The goal was to identify which of 12 crystals that contain aluminium has a band gap of 2.22 eV to within 0.10 eV. For this purpose, the band gap was calculated with r2SCANh in the unnamed code, one candidate after another. All calculations were performed on structures that had previously been relaxed with PBEsol. Each candidate's mean atomic mass was known beforehand and is given in the table below.

| candidate | structure | mean atomic mass (u) |
|---|---|---|
| ScAl2Ga3As6 | P31m | 63 |
| Sc2AlGa3As6 | P31m | 65 |
| Al2GaB2N5 | R3m | 22 |
| Al2InB2N5 | R3m | 26 |
| AlGaPN | P3m1 | 35 |
| AlGa3In2Sb6 | P3m1 | 100 |
| AlGa3In2N6 | P3m1 | 46 |
| AlGa2In3N6 | P31m | 50 |
| Al3As2P | P3m1 | 44 |
| ScAl2B2N5 | R3m | 19 |
| La2ScAlO6 | P2_1/c | 45 |
| AlGa3In2P6 | P3m1 | 54 |

The choice of candidates was guided by earlier results for crystals that contain aluminium, in which a higher mean atomic mass mostly goes together with a smaller band gap. We began with Sc2AlGa3As6, for which the calculation yields 1.76 eV. As the value lies below the target, the search continued with AlGa3In2P6, which has a lower mean atomic mass of 54 u and gives 1.86 eV. This is below the target, so we turned to a crystal with a lower mean atomic mass, namely AlGa2In3N6 (50 u), which gives 1.60 eV. Unexpectedly in light of the rule of thumb, AlGa2In3N6 brings the value further from the target, implying that more than the mean atomic mass is involved. We then continued the search. As the value lies below the target, the search continued with Al3As2P, which has a lower mean atomic mass of 44 u and gives 2.19 eV. This candidate is accordingly the crystal in question, which brought the search to an end.